Solving for the biaxial strain in the (0001) plane at which TaSiC2 (P3m1) reaches a target volume per atom

The question is at which biaxial strain in the (0001) plane the volume per atom of TaSiC2 (P3m1) reaches 11.879 Å³. A tolerance of 0.010 Å³ is allowed. Calculations with PBEsol in GPAW answer it. The search is limited to the settings -1.5, -1, -0.5 and 0 %.

First run: at 0 %, the value is 12.131 Å³.

The value so far is too high. We know that stretching a crystal usually gives it more volume. The next setting is therefore -0.5 %. It gives 12.049 Å³.

The linear estimate from the last two runs is about -1.54 %. We run the nearest setting, -1.5 %. The result is 11.884 Å³.

This is within the tolerance. The search ends.